## Finding the biaxial strain in the (001) plane that gives SnO2 (rutile) the required band gap

This search finds the biaxial strain in the (001) plane that brings the band gap of SnO2 (rutile) to 0.87 eV, with a tolerance of 0.01 eV. All runs were done with TPSS in VASP. Keep in mind that the calculations are available at -0.75, 0, +0.75 and +1.5 % and at no other settings.

Starting at 0 %, we obtain 0.97 eV. Since the value is too high and one run says nothing about direction, we add a run at +1.5 %, which yields 0.85 eV. With the target bracketed by 0 % and +1.5 %, we choose +0.75 % in between. This gives 0.91 eV. This search finds no acceptable setting. The results for the adjacent settings +0.75 % and +1.5 % lie on either side of 0.87 eV, and both fall outside the tolerance. +1.5 % is closer, with 0.85 eV. By linear interpolation, the target corresponds to roughly +1.25 %.